## Identification of a crystal with a specified maximum zone-centre phonon frequency without LO shift among crystals of space group R3m that contain selenium

For 8 crystals of space group R3m that contain selenium, the task is to find one whose maximum zone-centre phonon frequency without LO shift equals 269.7 cm⁻¹ within 8.0 cm⁻¹, by calculating the maximum zone-centre phonon frequency without LO shift of single candidates in VASP 6.6.1 with optPBE-vdW. For each candidate, the mean nearest-neighbour distance has been obtained in earlier calculations. These values are listed here.

| candidate | mean nearest-neighbour distance (Å) |
|---|---|
| MoSe2 | 2.5590 |
| ZnAlPSe | 2.3987 |
| ZnAlSeN | 2.1179 |
| ZnAlSbSe | 2.5477 |
| Ga2TeSe2 | 2.6749 |
| NbSe2 | 2.6284 |
| Sc2TeSe2 | 2.7626 |
| SnSe2 | 2.8609 |

The choice of candidates is guided by earlier results for crystals of space group R3m that contain selenium, in which a larger mean nearest-neighbour distance mostly goes with a lower maximum zone-centre phonon frequency without LO shift.

MoSe2 was calculated first and yielded 333.6 cm⁻¹. To bring the value down, the search moved to a larger mean nearest-neighbour distance: Ga2TeSe2, with 2.6749 Å, gave 217.5 cm⁻¹. A straight line through the last two results put the target at a mean nearest-neighbour distance of about 2.6228 Å. Of the remaining candidates, NbSe2 came nearest (2.6284 Å) and gave 267.8 cm⁻¹. This is within the tolerance of the target, so this crystal is the one sought, and the search was ended after three runs.